### Screening of crystals that contain thallium for a chosen band gap

I wanted to find which of 13 crystals that contain thallium has a band gap of 0.46 eV, within 0.10 eV, calculating the band gap for one candidate at a time with r2SCAN in the unnamed plane-wave code. For every candidate, the mean atomic mass was known beforehand. It is listed below.

```
candidate	structure	mean atomic mass (u)
TlMnCl3	cubic perovskite	73
Tl3O2	P-3m1	129
Tl2Br	cubic Laves	163
Tl3VSe4	I-43m	122
Tl4HgI6	P4/mnc	162
LiTlSe2	P-4m2	92
TlBiSe2	R-3m	143
BaTlBr3	cubic perovskite	116
Tl2I	antifluorite	179
TlBr2	R-3m	121
CsTlF4	Pbcm	69
Tl2Br3	P-3m1	130
TlO2	P4/nmm	79
```

To choose among the candidates, I rely on earlier results for crystals that contain thallium, which show that those with a higher mean atomic mass mostly have a smaller band gap.

1. My first calculation was for LiTlSe2. It gave 0.71 eV.
2. To bring the value down, I picked BaTlBr3, with a higher mean atomic mass (116 u), and got 3.44 eV.
3. Against the rule of thumb, BaTlBr3 moved away from the target. Since the mean atomic mass does not decide everything, I carried on. Since the value exceeds the target, I took Tl2I, whose mean atomic mass is higher at 179 u. The result was 0.00 eV.
4. A straight line through the last two results puts the target at a mean atomic mass of about 171 u. Of the remaining candidates, Tl2Br comes nearest (163 u), and it gave 0.00 eV.
5. To bring the value up, I picked TlBiSe2, with a lower mean atomic mass (143 u), and got 0.44 eV.

This is the crystal the search was meant to find, and no further candidates need checking.